I searched for the strain along [001] under uniaxial stress at which the uniaxial stress of Ti3W4 (Fmmm) comes to -3.3 GPa, with a tolerance of 0.3 GPa, running PBE in SIESTA. The only settings I can do runs at are -1.6, -0.8, +0.8 and +1.6 %.

At +0.8 % the first calculation gives 1.6 GPa.

At this point the value is too high. Since more stretching needs more tensile stress, I moved to -1.6 %, which gave -3.1 GPa. Since this is within the tolerance, I ended the search here.